The goal is a lattice parameter c of 14.0128 Å for MgTiO3 (R-3), within 0.0100 Å. We look for the pressure that gives it. The runs use rigid-ion Morse in LAMMPS 22 Jul 2025. Nothing between the listed points is computed. The available settings are 0, 2.5, 5 and 7.5 GPa.

The first run is at 0 GPa. It gives 14.0978 Å. The value came out too high. What we know is that pressure usually shortens the lattice parameters. So 2.5 GPa is the sensible next step. It gives 14.0076 Å.

This meets the target 14.0128 Å within the tolerance. No more runs are needed. An interpolation between the runs puts exactly 14.0128 Å at roughly 2.36 GPa.